Using PBE in the unnamed code, I searched 13 crystals that contain zinc for a volume per atom of 25.589 Å³, within 0.600 Å³, one calculation at a time. Each candidate's mean atomic mass was available before the search:

```
candidate      structure  mean atomic mass (u)
Zn3Hg3Te2Se3S       P31m                   110
ZnNiO2                P1                    39
Mg2ZnO3             Immm                    27
GdZnHgPt           F-43m                   155
Zn5HgSe2S4            Cm                    68
Zn4TeS3            P-43m                    61
ScZnSi             P-6m2                    46
ZnSe           rock salt                    72
ZnBe3O4             Amm2                    20
ZnNi4               R-3m                    60
MgZnO2              R-3m                    30
Zn2Cd3O5            R-3m                    55
Zn3Cd3Te5S          Pmmm                   100
```

Among crystals that contain zinc, earlier results suggest that a higher mean atomic mass mostly goes with a larger volume per atom. That gave me a way to choose.

First up is ZnBe3O4, with a volume per atom of 8.611 Å³.

Falling short of the target, I turned to a crystal with a higher mean atomic mass, Zn3Cd3Te5S at 100 u. It gives 25.255 Å³.

That meets the target of 25.589 Å³, so this crystal is the one.